**How to find the biaxial strain in the (001) plane that gives Cu2GePbS4 (I-4) a wanted minimum direct gap**

We want to find the biaxial strain in the (001) plane at which Cu2GePbS4 (I-4) has a minimum direct gap of 1.390 eV, allowing 0.009 eV either way. Each run is a calculation with LAK in VASP 6.6.1. Before these calculations, the crystal structures had been relaxed with a different method, r2SCAN. Runs are available at -2.4, -1.2, 0, +1.2 and +2.4 % and at no other settings.

The first run, at 0 %, gives 1.407 eV. Since the value is too high and one run gives no direction, we probe at +2.4 %. This gives 1.286 eV. Now the target is bracketed by 0 % and +2.4 %. A run at +1.2 %, between the two, gives 1.360 eV. This search does not succeed. The neighbouring settings 0 % and +1.2 % give results on either side of the target of 1.390 eV, but both are outside the tolerance. The closer result belongs to 0 %, at 1.407 eV. Joining the two results with a straight line, we would expect the target at about +0.4 %.